Adjusting the pressure to set the band gap of LaYGa2O6 (P4/mmm)

The question was at which pressure the band gap of LaYGa2O6 (P4/mmm) would reach 4.849 eV, within 0.005 eV. Calculations with HSE06@PBE in GPAW were used to answer it. Before these calculations, the structures had been relaxed with a different method, PBE. No settings other than 0, 3, 6 and 12 GPa could be used for the runs.

The value obtained in the first run, at 0 GPa, was 4.744 eV. The opening run sat at the limit of the available settings and fell short of the target. With every remaining setting lying on one side, 6 GPa followed and gave 4.800 eV. A linear estimate from the last two runs placed the target near 11.3 GPa. The run was made at the nearest available setting, 12 GPa, and gave 4.848 eV. It fell within the tolerance, so the search stopped at this point.